In this example we want to find the biaxial strain in the (11-20) plane at which the minimum direct gap of AlIn3O6 (R3) comes to 2.469 eV, within 0.007 eV. We answer this with calculations using r2SCAN in VASP. Only 0, +0.5, +1 and +1.5 % are available as settings for the runs, and any answer must be chosen from among them.

At 0 %, the starting point of the search, the result is 2.513 eV.

Since the first run sat at the edge of the available settings and its value was too high, all remaining candidates lie on one side. Of these, +0.5 % comes next, and it gives 2.466 eV.

This is close enough to 2.469 eV to count as a match, so no further runs are needed. In total we made two runs.